### Finding the biaxial strain in the (0001) plane that gives Pd2TeSe (P-6m2) a target mean nearest-neighbour distance

At which biaxial strain in the (0001) plane does the mean nearest-neighbour distance of Pd2TeSe (P-6m2) come to 2.7572 Å, within 0.0020 Å? Calculations with PET-MAD-S 1.6 in UPET answer the question. A run is possible at -2, -1, 0, +1 and +2 %, and at no setting in between or beyond.

The first run, at 0 %, gives 2.7318 Å.

Because the value is too low and stretching a crystal usually moves its atoms apart, the search chooses +2 % next. That run returns 2.7568 Å.

The target, 2.7572 Å, is reached within the tolerance, and the search stops.